The task is to find, among 9 crystals of three elements, one whose density is 4.9 g/cm³, within 0.1 g/cm³. Candidates are calculated one after another with PBE+D3 in CP2K. The table below gives the known mean atomic mass of every candidate.

```
candidate             mean atomic mass (u)
AlBSb2 (P3m1)                         70.3
AlGaC (half-Heusler)                  36.2
NaLaS2 (I4_1/amd)                     56.5
BaGeF6 (R-3m)                         40.5
HgPbSe2 (R3m)                        141.4
Ga3SbAs2 (I-4m2)                      80.1
La5SbN4 (C2/m)                        87.2
SiSnC2 (R3m)                          42.7
MgZn2O3 (P3m1)                        33.8
```

Earlier results for crystals of three elements show that those with a higher mean atomic mass mostly have a higher density. We use this to guide the choice.

1. We start with AlGaC. Its density comes out as 4.3 g/cm³.
2. That's too low, so next is a crystal with a higher mean atomic mass: NaLaS2, at 56.5 u. It gives 3.7 g/cm³.
3. This step, to NaLaS2, went against the expected trend and away from the target. So the mean atomic mass is only part of the picture, and the search continues. Because the result is too low, Ga3SbAs2 is calculated next. Its mean atomic mass of 80.1 u is higher, and it yields 5.2 g/cm³.
4. Following a straight line through the last two points, we look for a mean atomic mass near 75.4 u. That leads to AlBSb2 (70.3 u), with a result of 4.9 g/cm³.

This crystal meets the target, and the search ends after four runs.